The aim was to find the pressure at which TiNiSi4 (F222) attained a lattice parameter a of 4.4658 Å within 0.0100 Å. Calculations were performed with PET-OMat-S in UPET. Only the settings 0, 5, 10 and 20 GPa were available for the calculations.

The first run, at 10 GPa, gave 4.5485 Å. The value obtained so far was too high. Since pressure usually shortens the lattice parameters, the search moved to 20 GPa, which gave 4.4656 Å. The target of 4.4658 Å was thus met within the tolerance, and no further runs were made.